The question is at which biaxial strain in the (001) plane the density of GdAl8Fe4 (I4/mmm) reaches 5.33 g/cm³, within 0.01 g/cm³. I answer it with MACE-MPA-0 calculations in MACE 0.3.16. The available runs cover -2.4, -1.6, -0.8 and 0 %, with nothing in between.

My first run is at 0 %. It gives 5.19 g/cm³.

At this point the result is too low, and stretching a crystal usually lowers its density. That points to -1.6 %, and the run there gives 5.33 g/cm³.

That is within the tolerance, and the search stops here.